Calculations with PBEsol, performed in VASP, are used to determine the strain along [100] under uniaxial stress at which SiGeO4 (P2_1) attains a uniaxial stress of -0.7 GPa, to within 0.2 GPa. The set of settings at which calculations were possible is limited to -3, -1.5, +1.5 and +3 %.

At +1.5 %, the initial run yields 0.7 GPa.

At this stage the result is too high. It is known that more stretching needs more tensile stress, and the search therefore moves to -1.5 %. This setting gives -0.7 GPa. With this result inside the tolerance, the search is complete after two runs.